### Which biaxial strain in the (001) plane gives NiPt3Si2Ge2 (Pm) the density we want

Take NiPt3Si2Ge2 (Pm). Which biaxial strain in the (001) plane gives it a density of 11.168 g/cm³, to within 0.030 g/cm³? We'll find out by running PET-OMat-S in UPET 0.3.1. We can't pick any setting we like. We can run at -3, -1.5, 0, +1.5 and +3 %, and only there.

Let's begin at −1.5 %. We get 11.629 g/cm³.

Right now we are too high. Here is the physics: stretching a crystal usually lowers its density. That points to +1.5 %. The result is 11.309 g/cm³.

Draw a straight line through the last two runs. It hits the target at about +2.8 %. The nearest setting we can use is +3 %. There we get 11.154 g/cm³.

Close enough to 11.168 g/cm³. We can stop.